Of 10 crystals of space group P4/mmm, one is sought whose density comes to 4.050 g/cm³, within 0.300 g/cm³. Each candidate is calculated in turn with PBE in the unnamed code. The mean atomic mass of each candidate is already known:

| candidate | mean atomic mass (u) |
|---|---|
| Sc7As | 49 |
| Na4TiO3 | 23 |
| Al2P3 | 29 |
| BiSb4 | 139 |
| PdRuGe3 | 85 |
| NiPt | 127 |
| YTaTe2I | 130 |
| BeGa3 | 55 |
| ScAl4As | 38 |
| WMo3Ge8 | 88 |

The search is guided by a trend seen in earlier results for crystals of space group P4/mmm: where the mean atomic mass is higher, the density is mostly higher as well. For the first candidate, WMo3Ge8, the density comes out as 9.464 g/cm³. Too high, so the search moves to a lower mean atomic mass. The choice is Na4TiO3, with 23 u, which gives 2.441 g/cm³. A linear estimate from the last two results points to a mean atomic mass of about 38 u. The closest remaining candidate is ScAl4As, at 38 u, which gives 2.679 g/cm³. To raise the result, a crystal with a higher mean atomic mass is taken: BeGa3 (55 u). Its result is 5.699 g/cm³. The last two results, joined by a straight line, call for a mean atomic mass near 46 u. Among those left, Sc7As (49 u) is closest. It gives 3.587 g/cm³. No untried candidate has a mean atomic mass between 49 u and 55 u, the range in which the results and the search rule place the wanted crystal. The search therefore stops without a find. Of the crystals computed, Sc7As came closest, at 3.587 g/cm³.